Tuning the Fermi velocity of Ir (fcc) by shear strain between [110] and [001]

At which shear strain between [110] and [001] does the Fermi velocity of Ir (fcc) come to 7.479 ×10⁵ m/s, within 0.007 ×10⁵ m/s? I used optB88-vdW calculations in SIESTA 5.4.2 to find out. Only the settings 0, +1.5, +3 and +4.5 % are open to calculation here.

My first run was at 0 %, and the result is 7.550 ×10⁵ m/s. My first run used a setting at one end of the range, and its value came out too high. That leaves only the settings on one side, so I ran +1.5 % next. It gives 7.528 ×10⁵ m/s.

A straight line through the last two runs reaches the target at about +4.8 %. The nearest setting available is +4.5 %, which gives 7.410 ×10⁵ m/s. The linear estimate from the last two runs is about +2.7 %. I used +3 %, the nearest setting available, and it gives 7.478 ×10⁵ m/s. The result meets the target of 7.479 ×10⁵ m/s within the tolerance, so the search ends after four runs.